Here we search 12 crystals of space group Pmm2 that contain nitrogen for a Young's modulus of 91.07 GPa, allowing 20.00 GPa. The calculations use PET-MAD-S 1.6 in UPET 0.3.1 and treat one candidate at a time. For reference, we list the formation energy of each candidate. These values come from earlier calculations.

| candidate | formation energy (eV/atom) |
|---|---|
| TaNb2VN4 | -1.3473 |
| Ti4V3MoN4 | -1.1759 |
| Ti3Mo5N8 | -1.0382 |
| AlGaPN | -0.6177 |
| AlGaBiN | -0.1275 |
| HfTi2MoN4 | -1.5676 |
| ZrTiMo2N4 | -1.0973 |
| YScIn2N4 | -1.0126 |
| TaMoN2 | -0.8920 |
| TaVN2 | -1.3477 |
| GaIn3As2N2 | -0.0774 |
| HfTi2VN4 | -1.7261 |

The choice is guided by what earlier results show for crystals of space group Pmm2 that contain nitrogen. Within this group, a higher formation energy mostly comes with a lower Young's modulus. For TaVN2, the first crystal we calculate, the Young's modulus is 568.30 GPa. We are above the target, and a crystal with a higher formation energy comes next: GaIn3As2N2, at -0.0774 eV/atom. Its result is 98.75 GPa. That matches the target of 91.07 GPa, so this is the crystal we wanted, and the search is complete after two runs.